### Finding the strain along [1-100] under uniaxial stress that gives ZnCdTe2 (P3m1) a chosen volume per atom

Our task is to find the strain along [1-100] under uniaxial stress for which the volume per atom of ZnCdTe2 (P3m1) comes to 30.70 Å³, allowing a deviation of 0.01 Å³. The calculations are done with bond-order in LAMMPS. The available settings are -0.8, 0, +0.8 and +1.6 %. Any answer therefore has to be one of these values.

Our first calculation is at +1.6 %. The result is 30.82 Å³. The result so far is too high. Since stretching a crystal usually gives it more volume, the next setting should lie on the side that corrects this, so we ran +0.8 %, which gave 30.80 Å³. The last step went the right way, but not far enough, so we go further, to -0.8 %. This gives 30.58 Å³. The last two runs define a straight line, and it meets the target at about +0.07 %. Since 0 % is the nearest setting we can use, we run there and find 30.70 Å³. This result meets the target within the tolerance, so we stopped the search at this point.